Problem: which of 13 crystals of 5 elements has a band gap of 2.65 eV, within 0.10 eV? I calculate the band gap with r2SCAN in GPAW 26.7.0, one candidate at a time.

For each candidate I already know the formation energy from earlier calculations:

| candidate | formation energy (eV/atom) |
|---|---|
| Al4Tl4Sb3AsP4 (P3m1) | −0.099 |
| Zn2Ge2SbAsP2 (P1) | −0.195 |
| HfSiGeSnO8 (Cmmm) | −2.447 |
| Cd2GeSnAsP3 (Pm) | −0.091 |
| CsKInAgCl6 (F-43m) | −1.639 |
| CsRbPdBr3Cl3 (C2) | −1.362 |
| SrZrTiPbO6 (Pmm2) | −3.054 |
| AlGaIn2Sb2As2 (P-4m2) | −0.324 |
| Ti2Cr2CuAgS8 (Imm2) | −1.126 |
| Zn2Ag4Si2S5O3 (P1) | −0.968 |
| Cd2Pb2TeSeS2 (Amm2) | −0.548 |
| ZnCu2GeSe2S2 (Fmm2) | −0.501 |
| Ag2HgSnTe2S2 (Fmm2) | −0.231 |

Among crystals of 5 elements, a higher formation energy has mostly gone with a smaller band gap in earlier results, and this guides my choice.

1. For Ag2HgSnTe2S2, my first candidate, I obtain 0.00 eV.
2. To bring the value up I need a lower formation energy, so I calculate SrZrTiPbO6 (−3.054 eV/atom) and find 2.72 eV.

This crystal is the answer, and I need no further candidates.